The question addressed here is the biaxial strain in the (110) plane needed for the in-plane stress of TaCo3 (Cu3Au type) to reach 3.22 GPa within 0.40 GPa. It is answered by CHGNet 0.3.0 calculations run in the chgnet package. Calculations are available only at -1.5, -0.75, +0.75 and +1.5 %.

The search starts at -0.75 %, where the result is -2.39 GPa. It is known that more stretching needs more tensile stress. Given a result that is too low, the search continued with +1.5 %, which gave 4.08 GPa. The target lies between the results at -0.75 % and +1.5 %, so the next run is made at +0.75 %, which lies between them. It gives 2.24 GPa. The neighbouring settings +0.75 % and +1.5 % give results on either side of 3.22 GPa, both outside the tolerance. No setting in the search satisfies it. The best available is +1.5 %, with 4.08 GPa, while a linear estimate puts the target at about +1.15 %.